Calculations with PBE, run in VASP 6.6.1, are used to find the biaxial strain in the (001) plane at which NaLiNi2O4 (C2/m) has a strain normal to the plane of 1.9 % to within 0.2 %. Calculations are restricted to -2, -1, +1 and +2 %, with no values in between.

A first run at +1 % yields -0.9 %. The value so far is too low. Since a crystal that is stretched in a plane usually gets thinner across it, the next setting is -1 %, which gives 1.0 %. By a linear estimate the target lies at about -1.9 %. The nearest setting is -2 %, and it returns 2.0 %. This is within the tolerance, so the search ends.